Pressure as a means to set the lattice parameter c of RbTe2Se6 (R-3m)

We determine, with r2SCAN in VASP, the pressure at which RbTe2Se6 (R-3m) attains a lattice parameter c of 24.115 Å to within 0.030 Å. Calculations are available only at 0, 1, 2 and 3 GPa.

Starting at 3 GPa gives 23.598 Å.

The value is too low. Since pressure usually shortens the lattice parameters, the next setting is 1 GPa, which gives 23.941 Å.

From a straight line through the last two points, the target lies near 0.0 GPa. The run at 0 GPa, closest to it, yields 24.114 Å.

With this result within tolerance, the search for 24.115 Å ends.